This search determines the share of O replaced by S that brings the lattice parameter a of Li2O (antifluorite) to 4.62 Å (tolerance 0.05 Å). Each run is a PBEsol calculation in VASP 6.6.1. Runs are available only at 0, 25, 75 and 100 %.

Run 1 at 100 %: 5.65 Å. With the first run at an end of the range and its result too high, the remaining candidates lie on one side. 75 % is run next and gives 5.41 Å. The last step went the right way but not far enough, so the next run is at 0 %. It gives 4.59 Å. The result matches the target of 4.62 Å within the tolerance, so the search stops after three runs.